Ga2TeSe (P3m1): solving for the pressure at a wanted lattice parameter c

Question: at what pressure does the lattice parameter c of Ga2TeSe (P3m1) reach 30.27 Å, within 0.09 Å? I answered this with MACE-MPA-0+D3(BJ) calculations in MACE 0.3.16. The setting can only take the values 0, 2, 4, 6 and 8 GPa.

A first run at 0 GPa yields 32.10 Å.

The value so far is too high. Since pressure usually shortens the lattice parameters, the next setting to try is 2 GPa, which gives 31.36 Å.

The change was in the right direction but too small. A run at 6 GPa gives 30.59 Å.

The last two runs, joined by a straight line, reach the target at roughly 7.7 GPa. At 8 GPa, the nearest possible setting, the result is 30.29 Å.

That is within the tolerance of the target, so the search stops here after four runs.